# Which pressure yields the wanted mean nearest-neighbour distance in CaO (rock salt)

At what pressure does the mean nearest-neighbour distance of CaO (rock salt) reach 2.32 Å, within 0.01 Å? Calculations with MACE-MPA-0+D3(BJ) in MACE answer this. Only 0, 4, 8 and 12 GPa are open to calculation.

The first run, at 0 GPa, gives 2.39 Å. So far the result is too high. We know that pressure usually brings the atoms closer together. That points to 8 GPa, which gives 2.34 Å. The linear estimate from the last two runs is about 11.2 GPa. We take 12 GPa, the nearest available, and obtain 2.32 Å. Close enough to the target of 2.32 Å. The search ends after three runs.